Among 12 crystals that contain zinc, we look for a volume per atom of 15.4 Å³, within 0.8 Å³, and run PBE in VASP on one candidate at a time. The known mean atomic mass of all candidates appears in the table below.

| candidate | structure | mean atomic mass (u) |
|---|---|---|
| ZnSn2N | P6_3/mmc | 79 |
| ZnTl4 | I4/mmm | 177 |
| Zn2O | I4/mcm | 49 |
| Zn3GeN | P4mm | 57 |
| ZnRhSe3 | cubic perovskite | 81 |
| Zn3F | P-6m2 | 54 |
| ZnBeSe2 | P-6m2 | 58 |
| Zn3PbN | Pm-3m | 83 |
| Zn2F | P6/mmm | 50 |
| Zn5CdTe6 | P-4m2 | 100 |
| Zn2SbO3 | P-4m2 | 50 |
| Rb4ZnSb2 | P4/mmm | 93 |

Earlier work on crystals that contain zinc shows the volume per atom mostly rising together with the mean atomic mass, so candidates with a higher mean atomic mass are expected to have a larger volume per atom.

The search starts with ZnSn2N and yields 20.0 Å³.

Since the value lies above the target, we choose a lower mean atomic mass and calculate Zn3GeN (57 u), which gives 15.8 Å³.

It is the crystal the search is after, so no further candidate is checked.